### Tuning the longitudinal speed of sound of SnTe (rock salt) by pressure

This search concerned the pressure needed for SnTe (rock salt) to reach a longitudinal speed of sound of 4.10 km/s, within 0.02 km/s. The longitudinal speed of sound was calculated with PBEsol, using VASP. The calculations were restricted to the settings 0, 1.5, 3 and 6 GPa, and no other values were accessible.

The first value obtained, at 0 GPa, was 3.67 km/s.

Since the first run was at the limit of the range and gave too low a value, every remaining candidate lay on one side of it. The following run used 1.5 GPa and returned 3.79 km/s.

Drawing a straight line through the last two results placed the target near 5.4 GPa. The closest setting available was 6 GPa, and it gave 4.09 km/s.

This met the target within the tolerance, which concluded the search.